Which biaxial strain in the (001) plane gives GaNi2Bi (Pmn2_1) a density of 10.16 g/cm³, to within 0.01 g/cm³? PBE runs in VASP 6.6.1 settle this. Runs are possible only at the following settings: -1.6, -0.8, 0, +0.8 and +1.6 %.

The search starts at 0 %, which gives 10.07 g/cm³. −1.6 % is chosen next, because the value is too low and stretching a crystal usually lowers its density. It gives 10.16 g/cm³. This lies within the tolerance of the target, so no further run is needed. Total: two runs.